For Si2Sn (I4/mmm), the biaxial strain in the (110) plane is to be found at which the Fermi velocity equals 12.98 ×10⁵ m/s within 0.02 ×10⁵ m/s. To this end, a series of calculations is performed in Elk with AM05. Prior to these calculations, the crystal structures were relaxed with PBEsol. Runs were possible at -2.25, -1.5, -0.75 and 0 % only, and the discussion below is confined to these settings.

As a starting point, the calculation at 0 % gives 12.55 ×10⁵ m/s. An extreme setting was chosen for the first run, and the result falls short of the target. Consequently the search is confined to one side of the range. The next run, at -1.5 %, returns 12.89 ×10⁵ m/s. The value moved towards the target but did not reach it. A calculation further along, at -2.25 %, gives 12.99 ×10⁵ m/s. The value of 12.99 ×10⁵ m/s obtained at -2.25 % meets the target. The search thus concludes after three runs. An interpolation between the runs places the exact value of 12.98 ×10⁵ m/s at approximately -2.175 %.